One at a time, 15 crystals that contain silicon are calculated with r2SCAN in GPAW until one reaches a band gap of 1.842 eV, within 0.200 eV. The table lists the known mean atomic mass of each candidate.

| candidate | mean atomic mass (u) |
|---|---|
| Si3Ge5Sn2C10 (C2) | 40.25 |
| WSiGe2 (P-4m2) | 89.30 |
| LiNi2Si (Heusler) | 38.10 |
| SiO2 (R32) | 20.03 |
| SiC3 (Cm) | 16.03 |
| Nb2SiN (Amm2) | 56.98 |
| PtRuSiGe (Pmn2_1) | 99.22 |
| SiGeO4 (P-6m2) | 27.45 |
| BaSi2 (P6/mmm) | 64.50 |
| HfSi7C8 (Pm) | 29.45 |
| Si3Ge11 (Cm) | 63.08 |
| TaSi2Ge2C (Cm) | 65.73 |
| InAgSi2O6 (I-42m) | 37.49 |
| Mg4SiGe (P4/mmm) | 32.99 |
| ZrPt3Si2Ge2 (Pm) | 109.74 |

In earlier results for crystals that contain silicon, those with a higher mean atomic mass mostly have a smaller band gap. The choice of candidate follows this trend.

Candidate one is SiGeO4, at 4.997 eV. Too high, so the search moves to a higher mean atomic mass and takes TaSi2Ge2C (65.73 u), which yields 0.000 eV. Linear estimate: a mean atomic mass of about 51.62 u. Nearest remaining candidate: Nb2SiN, at 56.98 u, giving 0.000 eV. This is too low, so the next candidate has a lower mean atomic mass: Mg4SiGe, at 32.99 u. It gives 0.321 eV. Too low, so the search moves to a lower mean atomic mass and takes HfSi7C8 (29.45 u), which yields 1.945 eV. This crystal fits the target, and no further candidates are needed.